To find a crystal among 12 crystals of space group Pmm2 with a mean nearest-neighbour distance of 2.3422 Å, within 0.0300 Å, the candidates were calculated one by one with PBEsol, using VASP 6.6.1. Each candidate's mean atomic mass was available in advance and is shown in the table below.

| candidate | mean atomic mass (u) |
|---|---|
| TaWN2 | 98.2 |
| Ta2S5 | 74.6 |
| Mg3CdTe3Se | 80.9 |
| TaNiSi2 | 74.0 |
| NaYZr2O6 | 39.0 |
| NbMoN2 | 54.2 |
| Ge3SnSe3S | 75.7 |
| AlGa3Bi3As | 117.3 |
| In3BAs2P2 | 70.9 |
| SiGeSnPb | 106.7 |
| Ta5Nb | 166.3 |
| Ti2SnPbO6 | 51.8 |

Previous results for crystals of space group Pmm2 indicated that the mean atomic mass and the mean nearest-neighbour distance mostly rose together, with a higher mean atomic mass usually meaning a larger mean nearest-neighbour distance. This informed the selection.

The search began with TaNiSi2, which gave 2.4076 Å. The result was too high. A candidate with a lower mean atomic mass was therefore chosen, In3BAs2P2 at 70.9 u, and it gave 2.3131 Å. The search therefore ended with this crystal, which came within the tolerance of the target.